Lattice parameter a of La4InSi4Sn (P4/m) as a function of pressure

We search for the pressure that brings the lattice parameter a of La4InSi4Sn (P4/m) to 7.28 Å within 0.01 Å, using r2SCAN in the unnamed plane-wave code. The setup permits calculations at 0, 1.5, 3, 4.5 and 6 GPa and at no other settings.

We start at 0 GPa and obtain 7.56 Å. The current result is too high, and pressure usually shortens the lattice parameters. The search therefore tries 1.5 GPa next and obtains 7.48 Å.

Progress is in the right direction but insufficient, so we push on to 3 GPa. This gives 7.41 Å. A straight line through the last two runs reaches the target at about 5.8 GPa. The nearest available setting is 6 GPa, which gives 7.28 Å. The result lies within the tolerance, which ends the search after four runs.